This workflow looks for the share of In replaced by Al that brings the effective hole mass of In3AsP2 (Cm) to 0.269 mₑ, with a tolerance of 0.008 mₑ. The calculations use PBE in GPAW. The set of settings for which runs can be carried out is fixed to 33.3, 66.7, 83.3 and 100 %.

The starting point is 66.7 %, and the result there is 0.248 mₑ. The result lies below the target. With only one run, the direction is not yet known, so the next run is placed at 33.3 %. It gives 0.144 mₑ. The last step went the wrong way, so the next run is at 83.3 %, on the other side. It gives 0.274 mₑ. The search is complete after three runs, because this value is within the tolerance. From an interpolation between the calculated runs, the value of exactly 0.269 mₑ corresponds to about 80.1 %.